Target: a volume per atom of 18.4 Å³ within 1.0 Å³, among 13 crystals of space group I4mm. Each candidate is calculated in turn with PBE in VASP.

Already known mean atomic mass per candidate:

```
candidate  mean atomic mass (u)
TaAl4                        58
La2NbO5                      56
PrBe3Si                      39
Sn3PbO4                      78
SnTe                        123
Sn2TeS                       99
TaBi2O5                      85
HfH3F                        40
LiF                          13
ZrWSi                       101
PC                           21
RbBr                         83
CsLiSi2                      49
```

For crystals of space group I4mm, earlier results link a higher mean atomic mass mostly to a larger volume per atom. The choice of candidates follows this.

First candidate: RbBr, 43.0 Å³.

The result is too high, which points to a lower mean atomic mass. The next candidate is therefore LiF, with a mean atomic mass of 13 u, and it gives 8.3 Å³.

Linear estimate: mean atomic mass of about 33 u. Closest remaining candidate PrBe3Si (39 u) gives 14.7 Å³.

A straight line through the last two results gives a mean atomic mass of about 54 u. The nearest candidate left, La2NbO5 with 56 u, gives 15.7 Å³.

Since the result falls short, the next pick has a higher mean atomic mass: TaAl4 at 58 u, yielding 22.5 Å³.

Search ended without a match after five runs. The results so far and the search rule place the wanted mean atomic mass between 56 u and 58 u, but no untried candidate falls in that range. Closest result: La2NbO5, with 15.7 Å³.